At which share of Mg replaced by Zn does the mean nearest-neighbour distance of Mg (hcp) reach 2.788 Å, within 0.020 Å? This was determined with PBE calculations in the unnamed plane-wave code. At 0, 12.5, 50, 75 and 100 %, and at no other setting, runs could be performed.

The search begins at 100 %, where the result is 2.683 Å. Here the opening run sat at a limit of the range and came out too low. The search therefore turns to the remaining side, where 75 % gives 2.800 Å. That is close enough to 2.788 Å, and the search concludes after two runs.